**Picking one of the films that contain oxygen by its minimum direct gap**

The task is to find which of 9 films that contain oxygen has a minimum direct gap of 3.57 eV, within 0.10 eV. The minimum direct gap is calculated one candidate at a time with PBEsol in the unnamed code. Here is the mean nearest-neighbour distance of each candidate, taken from earlier calculations:

| candidate | crystal structure | film | mean nearest-neighbour distance (Å) |
|---|---|---|---|
| MgSc2GeO6(010) | P2_1/c | 10.6 Å | 1.92 |
| TiZnO3(10-11) | R-3 | 8.4 Å | 1.85 |
| Sn3Se3S2O(110) | – | 8 Å, O at the surface | 2.41 |
| La5Bi5S2O18(001) | – | 10 Å, S at the surface | 2.17 |
| SbPO4(010) | P2_1/m | 18.2 Å | 1.65 |
| La2MgHfO6(11-20) | R-3 | 8.6 Å | 2.08 |
| LiAlO2(001) | P4_12_12 | 4.7 Å | 1.73 |
| Al2Ga2SiO8(001) | C2/m | 22.4 Å | 1.78 |
| ZrO2(100) | – | 8 Å, O at the surface | 2.02 |

Among films that contain oxygen, a larger mean nearest-neighbour distance has mostly gone with a smaller minimum direct gap in earlier results. I used that to guide the choice. The search begins with TiZnO3(10-11). Its minimum direct gap is 2.76 eV. This is less than the target, which points toward a smaller mean nearest-neighbour distance. LiAlO2(001), with 1.73 Å, gives 3.53 eV. That is close enough to 3.57 eV, so the search stops with this crystal.